Pt (fcc): density against share of Pt replaced by Au

Pt (fcc): vary share of Pt replaced by Au until the density is 20.89 g/cm³ (tolerance 0.10 g/cm³). Calculated with r2SCAN using VASP. Runs are available only at 0, 12.5, 50, 75 and 100 %.

Run 1, at 75 %: 19.24 g/cm³.

Value too low. Probe at 12.5 % to find the direction: 20.83 g/cm³.

This is within the tolerance around the target of 20.89 g/cm³, so the search ends here after two runs.